# Hunting for a particular Young's modulus among crystals of four elements

The task is to find, among 13 crystals of four elements, one with a Young's modulus of 287.7 GPa, give or take 9.0 GPa. Candidates are calculated one by one with MACE-MPA-0 in MACE. Previous calculations supply the volume per atom of all the candidates, gathered in the table below.

```
candidate,structure,volume per atom (Å³)
TiCrCN,Pmmm,8.94
BiSbS2O2,Cmmm,19.67
Co3Ni3CuPt,P-4m2,11.75
Na4TiSnO6,C2,12.05
HfTaNb4N6,P3m1,11.05
Zr2Ti2Si3Ge,Pm,16.48
SiGeSn2O8,Pmmn,10.70
Sr2HfGeO6,Fm-3m,12.61
Sr2ZrHfP4,Imma,22.99
Mg4ZrHfO8,C2/m,12.11
Fe7CoNi5Pd,P4mm,11.83
AlGaInN3,Cm,12.59
GaCuBS4,I-4,17.82
```

Earlier results for crystals of four elements show that those with a larger volume per atom mostly have a lower Young's modulus, which helps to guide the choice.

The search opens with SiGeSn2O8, and the result is 254.4 GPa. Too low, so we turn to a smaller volume per atom, choosing TiCrCN (8.94 Å³), which gives 293.3 GPa. This crystal is the one the search set out to find.